This entry tracks the search for the pressure that brings the density of Th2BiN2 (I4/mmm) to 10.14 g/cm³, within 0.03 g/cm³, using PET-OMat-S calculations in UPET. The available runs cover 0, 1, 2 and 4 GPa, and nothing in between or beyond.

Starting at 0 GPa, we get 9.84 g/cm³. The value so far is too low. Since pressure raises the density, the next setting to try is 1 GPa, which gives 10.00 g/cm³. The last two points, joined by a straight line, hit the target at about 1.9 GPa. At 2 GPa, the nearest setting on offer, the result is 10.14 g/cm³. It is within the tolerance, so the search is done after three runs.

Below is every run from this entry, sorted by when it was made.

| pressure (GPa) | density (g/cm³) |
|---|---|
| 0 | 9.84 |
| 1 | 10.00 |
| 2 | 10.14 |